For HgS (P3_221), we look for the biaxial strain in the (10-10) plane at which the volume per atom equals 23.412 Å³ to within 0.030 Å³. Each run uses PET-MAD-S 1.6+D3(BJ) in UPET. We can run the calculation at -2.25, -1.5, -0.75 and 0 %, but not at any other setting.

A first run at 0 % yields 23.934 Å³. Setting -1.5 % is tried next and gives 23.591 Å³. The choice follows from the last result being too high, since stretching a crystal usually gives it more volume. The straight line through the last two results meets the target at roughly -2.28 %. Running at the nearest setting, -2.25 %, gives 23.408 Å³. With this, the target is met and the search is complete.